**Locating a specified transverse speed of sound among crystals that contain nitrogen**

The search covers 11 crystals that contain nitrogen and stops at one whose transverse speed of sound is 4.917 km/s, within 0.090 km/s. Calculations use PET-OMAD-S in UPET 0.3.1, one candidate per run. For all candidates, the mean atomic mass is known beforehand:

```
candidate	structure	mean atomic mass (u)
TiN	rock salt	31
SrCa2SbN	P4/mmm	61
Ca3TlN	Pm-3m	68
Y2Sc2InN5	C2/m	45
Sc2AlGaN4	P3m1	30
TiNb2N3	P-3m1	46
Al2InAsN2	I-4m2	45
Hf2SN2	P6_3/mmc	83
ScAl2InN4	R3m	34
ZrHf2MoN4	P3m1	75
AlGa7As6N2	R3	62
```

Earlier results for crystals that contain nitrogen show that those with a higher mean atomic mass mostly have a lower transverse speed of sound. The search uses this to choose the next candidate.

For TiNb2N3, the first candidate, the result is 4.238 km/s.

The result is too low, so the next candidate has a lower mean atomic mass: ScAl2InN4, with 34 u. It gives 4.887 km/s.

The value meets the target 4.917 km/s within the tolerance, so this crystal is the result of the search.